Which of 13 point defects in crystals that contain tin has a change in volume per atom of −0.5 %, within 0.1 %? I calculate the change in volume per atom one candidate at a time with r2SCAN+D3(BJ) in VASP. The table below lists the distance to the site's neighbours of every candidate, taken from earlier calculations.

| candidate | crystal structure | defect | mean distance to neighbours (Å) |
|---|---|---|---|
| TiSnS4 | P-3m1 | In-doped, cell of 24 atoms | 2.5924 |
| Sn2Se3S | P2/m | Br-doped, cell of 24 atoms | 2.9006 |
| VSnSe2S2 | P-3m1 | Al-doped, cell of 24 atoms | 2.4223 |
| SnS2 | CdI2 type | Pt-doped, cell of 27 atoms | 2.3977 |
| CuAu2Sn3 | P6_3/mmc | 25% Ga | 2.7822 |
| GeSn2Se6 | P-3m1 | Sb-doped, cell of 36 atoms | 2.7292 |
| Zr2Sn2SeS7 | P3m1 | In-doped, cell of 36 atoms | 2.6195 |
| TiSnSeS3 | P3m1 | 5.56% Bi | 2.9459 |
| PtSnSe3S | P3m1 | Bi-doped, cell of 24 atoms | 2.9441 |
| Ge6SnC | P3m1 | Sb-doped, cell of 32 atoms | 2.3712 |
| Sn2TeS3 | P3m1 | As-doped, cell of 24 atoms | 2.6744 |
| GeSnSe3S | P3m1 | P-doped, cell of 24 atoms | 2.4315 |
| ZrSnSeS3 | P3m1 | N-doped, cell of 24 atoms | 2.2093 |

Within point defects in crystals that contain tin, earlier results link a larger distance to the site's neighbours to a larger change in volume per atom in most cases. I let this steer the search. The first candidate is CuAu2Sn3 with 25% Ga, and its change in volume per atom comes out as 0.8 %. Above the target, so the next candidate should have a smaller distance to the site's neighbours. In-doped TiSnS4, at 2.5924 Å, gives 0.8 %. The result is above the target. Next is Pt-doped SnS2, whose distance to the site's neighbours is smaller at 2.3977 Å. It gives −1.5 %. A linear estimate places the target at about 2.4824 Å in distance to the site's neighbours. Among the remaining crystals, P-doped GeSnSe3S (2.4315 Å) is nearest. Its result is −1.0 %. After four runs, I find no untried candidate with a distance to the site's neighbours between 2.4315 Å and 2.5924 Å, which is the range where the results so far and the search rule place the wanted crystal. The closest result was that of P-doped GeSnSe3S, at −1.0 %.